# Matching a target elastic constant C12 across crystals that contain ruthenium

Which of 15 crystals that contain ruthenium has an elastic constant C12 of 113.7 GPa, within 4.0 GPa? We calculate the elastic constant C12 one candidate at a time with PET-OMAD-S in UPET.

For each candidate, we already know the formation energy from previous calculations. The table collects these values.

| candidate | formation energy (eV/atom) |
|---|---|
| CuRu (WC type) | 0.32 |
| TiRu2Mo (P4/mmm) | -0.27 |
| CuAg3Ru4 (R-3m) | 0.52 |
| Ti2NbRu3 (P4/mmm) | -0.56 |
| CdRuSbP (R3m) | 0.06 |
| RuTe2 (Pa-3) | -0.32 |
| Al4CuRu (I422) | -0.33 |
| NbAl2Ru3 (P-3m1) | -0.66 |
| Ru4Si3Sn (R3) | -0.48 |
| TiTaCuRu (F-43m) | -0.17 |
| TaV2RuCN3 (P3m1) | -0.64 |
| MgRuAs2 (R3m) | 0.11 |
| TaRuWMo (F-43m) | -0.10 |
| LuRu2Si2 (I4/mmm) | -0.85 |
| NbAl2Ru3 (P4/mmm) | -0.60 |

Earlier results for crystals that contain ruthenium show that those with a higher formation energy mostly have a higher elastic constant C12. We use this to guide the choice.

Our first calculation, for CuAg3Ru4, yields 216.2 GPa. Since the value is too high, we try Al4CuRu, which has a lower formation energy (-0.33 eV/atom). It gives 125.4 GPa. From the last two points, a straight line gave about -0.44 eV/atom for the formation energy at the target. Ru4Si3Sn, with -0.48 eV/atom, was nearest among those left and gave 143.6 GPa. The result for Ru4Si3Sn runs against the rule of thumb, so other factors besides the formation energy play a part. We need a lower result, so we take NbAl2Ru3 (P-3m1), with a lower formation energy of -0.66 eV/atom. The calculation gives 140.1 GPa. This is too high, so we move to a crystal with a lower formation energy: LuRu2Si2, with -0.85 eV/atom. It gives 115.2 GPa. This is the crystal we look for, and no further candidates are needed.